### Search for a given shear modulus among crystals of space group P-3m1

Among 10 crystals of space group P-3m1, the one sought has a shear modulus of 91 GPa, allowing 2 GPa. Its shear modulus is obtained candidate by candidate with LDA in VASP.

Earlier calculations give the formation energy of each candidate, as listed below.

| candidate | formation energy (eV/atom) |
|---|---|
| Ca2MgO3 | -3.2521 |
| Be2CuAs2 | 0.0562 |
| Y3Mg2Tl | -0.2660 |
| Sr2CaF6 | -4.2063 |
| Si2SeS3 | -0.6319 |
| MgBe2As2 | -0.3538 |
| Mg2ZnO3 | -2.6303 |
| Mg2CdO3 | -2.4679 |
| ScAlCu2O4 | -2.4834 |
| ScGaCu2O4 | -2.1317 |

Among crystals of space group P-3m1, a higher formation energy has mostly gone with a lower shear modulus in earlier results, and the search uses this to choose.

The search opens with MgBe2As2, whose shear modulus comes out as 50 GPa. The value is below the target. A candidate with a lower formation energy, Mg2CdO3 at -2.4679 eV/atom, gives 90 GPa. Here the crystal that was looked for is found, and no further candidates are needed.